Maximum zone-centre phonon frequency without LO shift as a selection criterion for crystals that contain vanadium

From a set of 8 crystals that contain vanadium, a crystal with a maximum zone-centre phonon frequency without LO shift of 753 cm⁻¹ is sought, with a tolerance of 20 cm⁻¹. The maximum zone-centre phonon frequency without LO shift is computed for one candidate at a time using SevenNet-0 in SevenNet 0.13.0.

For all candidates, the mean nearest-neighbour distance has already been calculated. The values are collected below.

```
candidate      structure  mean nearest-neighbour distance (Å)
Ti3VO8              C2/m                                1.959
Hf2VRu3Si3          Amm2                                2.526
La2VCuS6           Fm-3m                                2.490
Y2VCrO6           P4/mmm                                2.093
ZrTiV2O8            C222                                1.942
Li2VFeS4            C2/m                                2.388
VNiSi       half-Heusler                                2.366
VMoH                  Cm                                1.841
```

In earlier results for crystals that contain vanadium, those with a larger mean nearest-neighbour distance have mostly shown a lower maximum zone-centre phonon frequency without LO shift. The search makes use of this relation when selecting candidates.

The first calculation is carried out for VNiSi and yields a maximum zone-centre phonon frequency without LO shift of 325 cm⁻¹.

As the result is too low, a candidate with a smaller mean nearest-neighbour distance is taken next. For Y2VCrO6 (2.093 Å), the calculation gives 750 cm⁻¹.

With this result the search is complete after two runs. The crystal matches 753 cm⁻¹ within the tolerance.